This entry seeks, among 15 crystals that contain aluminium, one with a minimum direct gap of 1.133 eV, within 0.100 eV. The minimum direct gap is calculated for one candidate at a time with HSE06@PBE in GPAW. All structures were first relaxed with PBEsol.

For every candidate the mean atomic mass is already available:

| candidate | structure | mean atomic mass (u) |
|---|---|---|
| AlGa5P6 | Pm | 47 |
| Al2Ga2Sb3As | Fmm2 | 79 |
| Y2AlGaN4 | Cm | 41 |
| Al3GaIn2P6 | P-4m2 | 47 |
| Al2InAsP2 | I-4m2 | 51 |
| Al5GaP6 | Pm | 33 |
| TaAlO4 | P2/c | 45 |
| AlGa3In4N8 | P-4 | 50 |
| Al3Sb2As | P3m1 | 67 |
| AlGa2As2P | C2 | 58 |
| Al2BAs2P | I-4m2 | 41 |
| LaAl2BiO6 | P4_2/mcm | 50 |
| Al3GaB2As6 | P31m | 52 |
| Al2GaInO6 | P-3m1 | 33 |
| GaAl3As4 | P-43m | 56 |

For crystals that contain aluminium, earlier results show that the minimum direct gap is mostly smaller where the mean atomic mass is higher. This rule guides which candidate comes next.

The first candidate is AlGa3In4N8, with a minimum direct gap of 1.621 eV.

Too high a value calls for a higher mean atomic mass. The candidate GaAl3As4, with 56 u, is calculated next and gives 2.005 eV.

The rule of thumb fails for GaAl3As4, whose result moved away from the target. The search continues with this in mind, as mean atomic mass is not all that matters. Since the result exceeds the target, AlGa2As2P follows, its mean atomic mass being higher at 58 u. The result is 2.062 eV.

Against expectation, the result for AlGa2As2P moves away from the target, so mean atomic mass is not the only influence. With the result too high, Al3Sb2As is chosen for its higher mean atomic mass of 67 u. It returns 1.064 eV.

Here the crystal that was looked for is found, and no further candidates are needed.